### Searching among crystals that contain cadmium for a given elastic constant C12

The task is to find, among 11 crystals that contain cadmium, a crystal whose elastic constant C12 is 51.3 GPa, with a tolerance of 2.0 GPa. Each candidate is calculated in turn using PBEsol in the unnamed plane-wave code.

The following table shows the mean nearest-neighbour distance of the candidates, as found in earlier calculations.

| candidate | mean nearest-neighbour distance (Å) |
|---|---|
| Mg2Zn2CdSe5 (I-4m2) | 2.506 |
| CdPb3Te2Se2 (R3m) | 3.024 |
| CdP2 (I4_122) | 2.337 |
| LaCd (CsCl type) | 3.345 |
| Cd2SeO (P-4m2) | 2.368 |
| Zn5Cd2Te7 (R3m) | 2.651 |
| Cd3Te2Se (I-4m2) | 2.731 |
| Ca3La3CdPb (R-3m) | 3.476 |
| Mg3CdSiSnO8 (R3m) | 1.890 |
| ZnCd4Te3Se2 (R3m) | 2.645 |
| Zn3CdTe3Se (P3m1) | 2.604 |

Within crystals that contain cadmium, earlier calculations suggest that a larger mean nearest-neighbour distance usually comes with a lower elastic constant C12. That tendency guides which candidate is tried next.

The first candidate is Cd2SeO, whose elastic constant C12 comes out as 75.7 GPa. Since the value exceeds the target, the next candidate should have a larger mean nearest-neighbour distance. This is Cd3Te2Se, at 2.731 Å, which yields 27.1 GPa. The last two results, taken on a straight line, point to a mean nearest-neighbour distance of about 2.550 Å. We therefore take Mg2Zn2CdSe5, whose mean nearest-neighbour distance of 2.506 Å is nearest, and obtain 29.4 GPa. The search ends here without a match. Judging by the results so far and the rule that guided the search, the crystal sought should have a mean nearest-neighbour distance between 2.368 Å and 2.506 Å, yet none of the candidates still untried falls in that range. The closest result was that of Mg2Zn2CdSe5, at 29.4 GPa.